Among 14 crystals that contain palladium, which one reaches a minimum direct gap of 2.0 eV within 0.1 eV? The minimum direct gap is calculated for a single candidate at a time, using r2SCAN in the unnamed code. The table below lists the known mean atomic mass of each candidate.

```
candidate       structure  mean atomic mass (u)
Rb2PdC2             P-3m1                    60
Ti2AlPd2P             R3m                    61
YPdBi        half-Heusler                   135
Hf4PdPt3Ge4         P-43m                   141
BaPdO3           P6_3/mmc                    58
Li2PdS2              Immm                    37
Li2PdO2              Immm                    30
CsNaPdI2Br4         I-4m2                    93
CePdSn       half-Heusler                   122
K2PdC2              P-3m1                    42
Cs2PdC2             P-3m1                    79
ScPdSb       half-Heusler                    91
BaPdS3           P6_3/mmc                    68
PdS                P4_2/m                    69
```

Earlier results for crystals that contain palladium show that those with a higher mean atomic mass mostly have a smaller minimum direct gap, and we use this to guide the choice.

The first candidate is ScPdSb, and its minimum direct gap comes out as 1.3 eV. The value is too low. BaPdO3 has a lower mean atomic mass, namely 58 u, so it comes next, giving 2.1 eV. With this result inside the tolerance, the search has found its crystal after two runs.